Which thickness of a film with (0001) faces gives AlGaO3 (R-3) a band gap of 3.77 eV, to within 0.01 eV? We find out by calculating with PBEsol in Quantum ESPRESSO. We can only run calculations at 4.4, 8.8, 13.3 and 17.7 Å, so those are the settings we have to work with.

Running first at 4.4 Å, we get 2.85 eV. Starting at an end of the range, we get a value that is too low. That leaves one direction to search in. 13.3 Å comes next and gives 3.77 eV. That is within the tolerance, so we stop here after two runs.